For YSc3O6 (R3), the task is to tune the share of Sc replaced by Lu until the density is 4.2 g/cm³, within 0.2 g/cm³. Each setting is calculated with PBEsol in VASP. The calculations can be done at 0, 33.3, 66.7 and 100 % and at no other settings.

At 66.7 %, the starting point, the result is 6.9 g/cm³. The value is above the target. With only one point we cannot yet see the direction, so the next run was at 33.3 %, giving 5.7 g/cm³. The last step went the right way but not far enough, so the next run is at 0 %, further on. It gives 4.2 g/cm³. That meets the target of 4.2 g/cm³ within the tolerance, which ends the search after three runs.